The aim of this numerical experiment is to find, among 9 crystals that contain sulfur, one whose effective hole mass is 1.015 mₑ within 0.050 mₑ. The effective hole mass is calculated with LAK in VASP 6.6.1, one candidate at a time. Before these calculations, the crystal structures had been relaxed with PBE. The following table lists the band gap of each candidate, as known from earlier calculations.

```
candidate         band gap (eV)
Mg3Cd5SeS7 (R3m)           2.15
Si2CSO (Cc)                3.26
Lu2CdS4 (spinel)           2.05
SiGeS4 (I-4)               2.99
Cd5Hg3SeS7 (R3m)           0.34
HfTi3S8 (P-4m2)            0.58
Zn3Cd5SeS7 (R3m)           1.91
TaPb2BiS6 (C2/m)           0.92
SrPbS2O6 (Pm)              4.16
```

In earlier results for crystals that contain sulfur, those with a larger band gap have mostly shown a larger effective hole mass too, and the selection of candidates relies on this.

For Lu2CdS4, with which the search opens, the result is 0.553 mₑ. This is too low, so the next candidate should have a larger band gap. We choose Si2CSO, whose band gap is 3.26 eV, and obtain 1.984 mₑ. From the last two results on a straight line, the target lies at about 2.44 eV in band gap. The run on Mg3Cd5SeS7 (2.15 eV) gives 0.629 mₑ. Since the result lies below the target, we turn to a crystal with a larger band gap, namely SiGeS4 at 2.99 eV. It gives 1.361 mₑ. The search ends here without a match. Judging from the results so far and the rule that guided the selection, the sought crystal should have a band gap between 2.15 eV and 2.99 eV, yet none of the untried candidates falls within that interval. The closest result was that of SiGeS4, with 1.361 mₑ.